Among 9 crystals of the CsCl type, a crystal with a bulk modulus of 54.4 GPa, within 6.0 GPa, is sought. Candidates are calculated one after another with optB88-vdW, using CP2K 2026.2.

For each candidate, the mean nearest-neighbour distance has already been calculated. The values are as follows.

```
candidate  mean nearest-neighbour distance (Å)
HfRu                                    2.8024
YAg                                     3.1472
ScAg                                    2.9728
YCd                                     3.2439
ScPt                                    2.8523
YIn                                     3.2557
AlRu                                    2.6019
YAl                                     3.1234
LaAg                                    3.3252
```

In earlier results for crystals of the CsCl type, the mean nearest-neighbour distances and bulk moduli mostly move in opposite directions: a larger mean nearest-neighbour distance goes with a lower bulk modulus. The search draws on this.

1. The first calculation concerns ScPt. Its bulk modulus comes out at 143.3 GPa.
2. Because the result lies above the target, the choice falls on a crystal with a larger mean nearest-neighbour distance, namely YCd (3.2439 Å). The calculated value is 60.9 GPa.
3. The straight line defined by the two most recent results reaches the target at a mean nearest-neighbour distance near 3.2748 Å. Accordingly, YIn is calculated next, its mean nearest-neighbour distance of 3.2557 Å being the closest among those left. The result is 59.9 GPa.

The crystal thus meets the target of 54.4 GPa, and the search concludes.